The question is which of 11 crystals of space group P-3m1 has a mean nearest-neighbour distance of 2.266 Å, within 0.030 Å. It is answered by calculating the mean nearest-neighbour distance of the candidates one by one, with LDA in ABINIT.

For all candidates, the mean atomic mass is known in advance. It is given in the table below.

| candidate | mean atomic mass (u) |
|---|---|
| YSc2N3 | 36.81 |
| MgPb2SeS2 | 96.97 |
| ZrTaN2 | 75.05 |
| Hf2TaC2N | 95.99 |
| WMoC2 | 75.95 |
| Ba2SrHg3 | 160.67 |
| Y3Zn2Tl | 100.31 |
| CuPdSb2 | 103.37 |
| Zr2TaC2N | 66.90 |
| CuPtSb2 | 125.54 |
| Ti2TaC2N | 52.45 |

In earlier results for crystals of space group P-3m1, crystals with a higher mean atomic mass mostly showed a larger mean nearest-neighbour distance. Candidates are therefore picked with this trend in mind.

The search is started with Ba2SrHg3. Its mean nearest-neighbour distance comes out as 3.393 Å.

The result lies above the target. For this reason Zr2TaC2N is taken next, as its mean atomic mass is lower (66.90 u). A value of 2.251 Å is obtained.

The crystal that was sought has thus been found.